# Matching a target minimum direct gap among crystals of space group R3m

This brief searches 12 crystals of space group R3m for one whose minimum direct gap is 0.72 eV, to within 0.07 eV. Each candidate is calculated in turn with PBE+D4, using CP2K. The structures used here come from an earlier relaxation with PBEsol.

Each candidate is listed here with its mean atomic mass, which needs no new calculation.

| candidate | mean atomic mass (u) |
|---|---|
| Al2Ga3As5 | 63.8 |
| Al2Ga3Sb5 | 87.2 |
| ZnSe | 72.2 |
| MgCd4Te2Se3 | 96.6 |
| AlIn3P4 | 61.9 |
| KSe3I | 80.6 |
| Al5Sb4As | 69.7 |
| ZnS | 48.7 |
| ZnCdSe2 | 83.9 |
| ZnGaTlO4 | 57.6 |
| KIO3 | 42.8 |
| Al2Ga3P5 | 41.8 |

For crystals of space group R3m, earlier results suggest that the mean atomic mass and the minimum direct gap tend to move in opposite directions. Candidates with a higher mean atomic mass are therefore expected to have a smaller minimum direct gap.

The first candidate is MgCd4Te2Se3, and its minimum direct gap comes out as 0.39 eV.

Since the value is too low, we turn to Al2Ga3Sb5, with a lower mean atomic mass of 87.2 u. The result is 0.42 eV.

The result lies below the target. The next candidate therefore has a lower mean atomic mass: KSe3I, at 80.6 u, which gives 0.92 eV.

Next comes ZnCdSe2, whose mean atomic mass of 83.9 u is closest to the linear estimate of 83.2 u. Its result is 0.71 eV.

With this result, the search has found its crystal after four runs.